Here we search 11 crystals that contain hafnium for a minimum direct gap of 4.5 eV, allowing 0.2 eV. The calculations use PBEsol in the unnamed code and treat one candidate at a time. Before starting, it helps to recall the shortest interatomic distance of the candidates, known from earlier calculations:

| candidate | shortest distance (Å) |
|---|---|
| HfO2 (CdI2 type) | 2.089 |
| Hf3N4 (Fd-3m) | 2.070 |
| HfS2 (rutile) | 2.491 |
| HfO2 (fluorite) | 2.184 |
| HfO2 (P2_1/c) | 2.039 |
| SrHfN2 (R-3m) | 2.245 |
| HfO2 (Pca2_1) | 2.030 |
| HfS2 (CdI2 type) | 2.516 |
| SrHfO3 (cubic perovskite) | 2.053 |
| HfO2 (P4_2/nmc) | 2.063 |
| SrHfO3 (I4/mcm) | 2.068 |

To choose among the candidates, we use a trend seen in earlier results for crystals that contain hafnium: those with a larger shortest interatomic distance mostly show a smaller minimum direct gap.

For HfS2 (rutile), the first crystal we calculate, the minimum direct gap is 0.3 eV. That lies below the target, so we look for a smaller shortest interatomic distance. The choice is Hf3N4, whose shortest interatomic distance is 2.070 Å, and the result is 0.9 eV. The result is below the target. We therefore choose a candidate with a smaller shortest interatomic distance, namely HfO2 (Pca2_1) at 2.030 Å, and obtain 4.6 eV. Since this falls within the tolerance, this crystal is the answer, found after three runs.